**Looking through crystals that contain indium for a set value of elastic constant C12**

This search goes through 10 crystals that contain indium one at a time, calculating the elastic constant C12 with PET-MAD-S 1.6 in UPET 0.3.1, until one reaches 89 GPa within 3 GPa.

Values of mean nearest-neighbour distance already calculated for the candidates:

```
candidate,mean nearest-neighbour distance (Å)
ScGa6InN8 (P-42m),1.98
MgGaIn (I-4m2),2.86
In6SbAs3N2 (P3m1),2.41
Al2GaInBP5 (R3m),2.27
Y3InN4 (Pm-3m),2.42
Al4In4SbAs3P4 (R3m),2.45
GaInAg2O4 (P-3m1),2.08
Li2AlIn (Heusler),2.82
InCuPdBi (P3m1),2.67
YScIn2N4 (P3m1),2.15
```

Previous results suggest that, for crystals that contain indium, the elastic constant C12 is mostly lower where the mean nearest-neighbour distance is larger. Candidates are picked with this in mind.

The calculation for MgGaIn, the first candidate, gives 35 GPa. Too low. Moving to a smaller mean nearest-neighbour distance, we try In6SbAs3N2 (2.41 Å), which gives 50 GPa. The value falls short, so we pick GaInAg2O4, with a smaller mean nearest-neighbour distance of 2.08 Å. Result: 90 GPa. This crystal is the one sought, and the search ends.